# Screening crystals of space group R3m that contain nitrogen by density

Our goal is a density of 4.779 g/cm³, within 0.200 g/cm³, among 11 crystals of space group R3m that contain nitrogen. We run PET-OMAD-S in UPET on one candidate at a time.

For every candidate, the mean atomic mass is known beforehand and listed here.

| candidate | mean atomic mass (u) |
|---|---|
| InBN2 | 38 |
| Ga8SbP5N2 | 54 |
| ZrSi3GeSnN8 | 34 |
| AlGa3InN5 | 42 |
| Zr2TaNb2N5 | 62 |
| NaCNO | 16 |
| GaBN2 | 27 |
| AlBN2 | 16 |
| Zr2Nb2VN5 | 49 |
| Zr2HfNb2N5 | 62 |
| Al2GaInBN5 | 32 |

Within crystals of space group R3m that contain nitrogen, earlier results link the two properties. Crystals with a higher mean atomic mass mostly have a higher density, and we pick the next candidate with this in mind. The search begins with InBN2. Its density is 6.096 g/cm³. That is too high, so we move to a crystal with a lower mean atomic mass: Al2GaInBN5, at 32 u. It gives 4.959 g/cm³. This is the crystal we were looking for, so the search stops here.